This section follows a search for the strain along [001] under uniaxial stress at which the uniaxial stress of YNbCoAu (Amm2) equals -0.78 GPa within 0.07 GPa, using PBEsol in Quantum ESPRESSO 7.5. It is worth keeping in mind that the runs are limited to a fixed set of settings, namely -1.5, -0.75, +0.75 and +1.5 %.

A first calculation at -0.75 % yields -0.35 GPa.
As more stretching needs more tensile stress, and the present value is too high, the search moves towards -1.5 %. With this setting we obtain -0.74 GPa.
This agrees with the target within the tolerance, which concludes the search.